Selection of crystals of two elements by bulk modulus

SCAN calculations in GPAW are used to find, among 14 crystals of two elements, one with a bulk modulus of 65.3 GPa. A result within 3.0 GPa counts as a match. Candidates are calculated one by one. Earlier calculations provide these values of the mean nearest-neighbour distance:

```
candidate	structure	mean nearest-neighbour distance (Å)
LiI	rock salt	3.0105
ZnSe	zinc blende	2.4433
LiBr	rock salt	2.7405
LiCl	rock salt	2.5557
GaP	wurtzite	2.3686
PbS	rock salt	2.9758
SnS	rock salt	2.9014
ZnTe	zinc blende	2.6277
GeSe	rock salt	2.8014
SnC	zinc blende	2.1821
LiF	rock salt	2.0059
GaAs	wurtzite	2.4534
InAs	zinc blende	2.6340
GeS	rock salt	2.6921
```

The choice is guided by earlier results for crystals of two elements. In these, a larger mean nearest-neighbour distance mostly comes with a lower bulk modulus. GaP is calculated first. It gives 91.8 GPa. The result is above the target. The next candidate should have a larger mean nearest-neighbour distance. InAs, at 2.6340 Å, gives 58.5 GPa. A straight line through the last two results puts the target at a mean nearest-neighbour distance of about 2.5798 Å. Of the candidates left, LiCl comes nearest, with 2.5557 Å. It gives 37.2 GPa. The result for LiCl moved away from the target, against the rule of thumb. The mean nearest-neighbour distance is not all that counts. Since the target is undershot, the next candidate is ZnSe, whose mean nearest-neighbour distance is smaller at 2.4433 Å, and it returns 67.1 GPa. This crystal is the one sought. The search ends.